For Cs2HgS2 (Pbam), runs with PBEsol in GPAW 26.7.0 search for the share of S replaced by Te that brings the mean nearest-neighbour distance to 3.1096 Å, within 0.0200 Å. At settings other than 0, 25, 50, 75 and 100 %, no runs can be done.

The search begins at 75 %, with a result of 2.9939 Å. That is too low, and one run does not show which way to go, so a second run follows at 50 %. It gives 2.8918 Å.

On the other side, at 100 %, the value is 3.1160 Å, after the last step went the wrong way. This falls within the tolerance, so the search for 3.1096 Å ends with three runs. By interpolation, the setting for exactly 3.1096 Å is roughly 98.7 %.